### BaSi2 (CdI2 type): setting the in-plane stress by biaxial strain in the (11-20) plane

The question is which biaxial strain in the (11-20) plane brings the in-plane stress of BaSi2 (CdI2 type) to 0.69 GPa, within 0.20 GPa. Calculations with r2SCAN in VASP answer it. The set of possible settings is limited to -1.5, -0.75, +0.75 and +1.5 %.

The search starts at −0.75 %. The result is −0.85 GPa. The value so far is too low. It is known that more stretching needs more tensile stress. This points to +1.5 %. The run there gave 1.64 GPa.

Fitting a straight line to the last two points puts the target at about +0.64 %. The run at +0.75 %, the nearest option, gives 0.82 GPa. This is within the tolerance. The search ends.